The question was which of 8 crystals of space group Imma that contain oxygen has a band gap of 0.252 eV, within 0.060 eV. The band gap had to be calculated with LDA in GPAW for one candidate at a time. The calculations used crystal structures that had previously been relaxed with r2SCAN.

The mean atomic mass is already known for every candidate and is listed below:

| candidate | mean atomic mass (u) |
|---|---|
| SnSO | 56 |
| PbTiO3 | 61 |
| ZnSnO2 | 54 |
| BaPbO3 | 79 |
| ZnAlInO4 | 39 |
| SrTiO3 | 37 |
| TiSnO3 | 43 |
| CaTiO3 | 27 |

Among crystals of space group Imma that contain oxygen, a higher mean atomic mass has mostly gone together with a smaller band gap in earlier results, and this guided the search.

For ZnSnO2, the first candidate, the result was 1.394 eV. Since this exceeds the target, I turned to a crystal with a higher mean atomic mass, namely BaPbO3 (79 u), and obtained 0.237 eV. This is the crystal I was looking for, so the search ends here.